We search among 12 crystals that contain phosphorus for one with a formation energy of −1.045 eV/atom within 0.040 eV/atom, computing one candidate at a time with PBEsol in VASP 6.6.1.

For each candidate, the volume per atom is known from earlier calculations. The table lists these values.

```
candidate,volume per atom (Å³)
Au4Pb2SbAs2P (Cm),24.56
TaNbP2 (Cm),15.50
Mg2GeSnAs2P2 (C2),24.65
AlIn3P4 (R3m),24.09
Hf3Sn3P5N3 (P-6),22.75
EuGeP2 (P3m1),26.32
CaZn2SbP (P3m1),21.59
Al6P5N (P31m),18.31
In4Sb3P (P-43m),32.13
HfPtSiP (P4/nmm),15.64
Nb2PN (P6_3/mmc),13.07
ZnSiP2 (R3m),18.92
```

Earlier results indicate that, among crystals that contain phosphorus, the formation energy is mostly higher when the volume per atom is larger. We let this guide the search. For Hf3Sn3P5N3, the first candidate, we obtain a formation energy of −0.286 eV/atom. Too high. Next comes Nb2PN, with a smaller volume per atom of 13.07 Å³. We obtain −1.057 eV/atom. The value meets the target of −1.045 eV/atom within the tolerance, so this crystal is the one we want.